We want the strain along [111] under uniaxial stress at which SrTiO3 (cubic perovskite) has a volume per atom of 12.51 Å³, to within 0.01 Å³. The runs below use PBE+U in SIESTA 5.4.2. For this question, the choice is limited to -1.6, -0.8, 0, +0.8 and +1.6 %, since those are the only settings at which runs are possible.

Starting at 0 %, we obtain 12.40 Å³.

At this point the result is too low. It is known that stretching a crystal usually gives it more volume. Following that, the next run uses +1.6 %, and the value there is 12.51 Å³. This is acceptably close to the target of 12.51 Å³, so the search is complete.